Using HSEsol in VASP 6.6.1, we calculate the band gap of 14 crystals of three elements one by one until we find a value within 0.2 eV of 2.0 eV. Before these calculations, all structures had been relaxed with PBE. Each candidate's mean atomic mass is known beforehand and appears in the table below.

```
candidate         structure  mean atomic mass (u)
CsCaCl3    cubic perovskite                  55.9
ZrSnO4             I4_1/amd                  45.7
CdSnO3                  R-3                  55.8
In4SbAs3              P-43m                 100.7
In4AsP3               P-43m                  78.4
SrTiO3                 Amm2                  36.7
HfTiS4             P2_12_12                  59.1
Zn2SeS               P6_3mc                  60.4
ScAlO3                   R3                  24.0
Al2AsP                P2_13                  40.0
GaIn3N4                P3m1                  58.8
YGaN2                  P3m1                  46.7
Y2Te2O                P-6m2                  89.8
CaPtF6                  R-3                  43.6
```

Among crystals of three elements, a higher mean atomic mass has mostly gone with a smaller band gap in earlier results, and this guides which candidate to try next. The first candidate is In4SbAs3, and its band gap comes out at 0.0 eV. Too low. We move to a crystal with a lower mean atomic mass, namely In4AsP3 (78.4 u), which gives 0.9 eV. The last two results, joined by a straight line, indicate a mean atomic mass of about 51.1 u. The next candidate is therefore YGaN2, whose mean atomic mass of 46.7 u is closest, and the calculation gives 1.9 eV. The calculation for YGaN2 gives 1.9 eV, which meets the target. We stop here after three runs.